The volume per atom of Ti5Se4 (I4/m) is to reach 17.5 Å³, within 0.1 Å³, by a suitable choice of share of Se replaced by S. Calculations with PBEsol in VASP 6.6.1 find it. We may compute the crystal at 0, 25, 50, 75 and 100 % and at no other setting.

Run 1, at 25 %, gives 17.1 Å³.

This is too low, and one run cannot show which way to go, so a second run is made at 50 %. It gives 16.6 Å³.

A linear estimate gives about 5 %. The nearest setting that can be run is 0 %. It gives 17.5 Å³.

This is within the tolerance, and the search stops here, after three runs.